The search covers 10 crystals of 5 elements. The goal is an effective hole mass of 1.2 mₑ, within 0.1 mₑ. Each candidate is calculated in turn with r2SCAN in VASP. The minimum direct gap of each candidate is known from earlier calculations. The table lists it.

\begin{tabular}{lrr}
\hline
candidate & structure & minimum direct gap (eV) \\
\hline
AlGaCu2Te2Se2 & C2 & 0.858 \\
Zn2CdHgTe2Se2 & Cmm2 & 0.568 \\
MgCuAgSiS4 & I-4 & 1.939 \\
CsSnIBrCl & P4/mmm & 0.403 \\
CaCu2GeSe2S2 & C2 & 1.400 \\
LaLuTaNbO8 & P2 & 4.176 \\
CsRbAgAsCl6 & F-43m & 2.576 \\
BaSrZrTiO6 & F-43m & 2.858 \\
ZnBe5Cd3Hg3S12 & P31m & 1.204 \\
SiGeSn2Se4S4 & C2 & 2.263 \\
\hline
\end{tabular}

Earlier results for crystals of 5 elements show that a larger minimum direct gap mostly goes with a larger effective hole mass. This guides the choice among the candidates. First comes CaCu2GeSe2S2, with an effective hole mass of 0.9 mₑ. The value is too low. So the next pick is MgCuAgSiS4, whose minimum direct gap is larger, at 1.939 eV. It gives 0.7 mₑ. The rule of thumb fails for MgCuAgSiS4, since the result moved away from the target. More than the minimum direct gap plays a role. The search goes on. With the value below the target, BaSrZrTiO6 is chosen for its larger minimum direct gap of 2.858 eV. It yields 1.2 mₑ. This crystal meets the target of 1.2 mₑ. The search stops here.